# Determination of the strain along [001] under uniaxial stress that gave Cd4SiSnO8 (I-4) the wanted uniaxial stress

For Cd4SiSnO8 (I-4), the strain along [001] under uniaxial stress was sought at which the uniaxial stress equalled -0.32 GPa to within 0.07 GPa. All runs used PBEsol in Quantum ESPRESSO. Only the settings -1.5, -0.75, +0.75 and +1.5 % were available for runs.

Run one was done at +1.5 % and gave 0.65 GPa.

The last result was too high. The next setting, +0.75 %, was chosen on the side indicated by the fact that more stretching needs more tensile stress. It gave 0.31 GPa.

By linear estimate from the two latest runs, the target lay near -0.64 %. The next run used -0.75 % and gave -0.37 GPa.

The result met the target of -0.32 GPa within the tolerance, so no further runs were made.